The density of Zn3Cd2Te2S3 (R3m) should come to 5.137 g/cm³, within 0.006 g/cm³. The biaxial strain in the (11-20) plane that achieves this is sought with Stillinger-Weber in LAMMPS. The available settings are -1, -0.5, 0, +0.5 and +1 %, and nothing in between can be run.

A first calculation at +0.5 % returns 5.103 g/cm³.

So far the result is too low, and stretching a crystal usually lowers its density. That points to 0 %, which gives 5.134 g/cm³.

That is within the tolerance of the target, so the search ends.